To locate the pressure giving a minimum direct gap of 4.074 eV (within 0.040 eV) for C4S3Cl4 (P-1), a series of G0W0@PBE calculations was run in ABINIT. These calculations were performed on structures previously relaxed with HSE06+D3. The grid of settings comprised 0, 1, 2 and 3 GPa only.

The initial setting was 0 GPa, giving 4.597 eV.

Since the result from the extreme setting used first was too high, all remaining candidates lay on one side of it. The run with 2 GPa followed and yielded 4.067 eV.

The result met the target of 4.074 eV within the tolerance, so no further runs were made.

The setting at which exactly 4.074 eV would be reached, interpolated between the runs, was about 1.97 GPa.